At which strain along [001] under uniaxial stress does the uniaxial stress of Sc2Ga5InN8 (P-42m) come to 1.5 GPa, within 0.2 GPa? This question is answered here with PET-OMAD-S calculations in UPET. Only the settings -2, -1, +1 and +2 % were available for the runs.

A first run was made at -1 % and gave -1.1 GPa. It is known that more stretching needs more tensile stress. As the current value was too low, this pointed towards +1 %, and that run returned 1.4 GPa. This meets the target of 1.5 GPa within the tolerance, which brought the search to an end.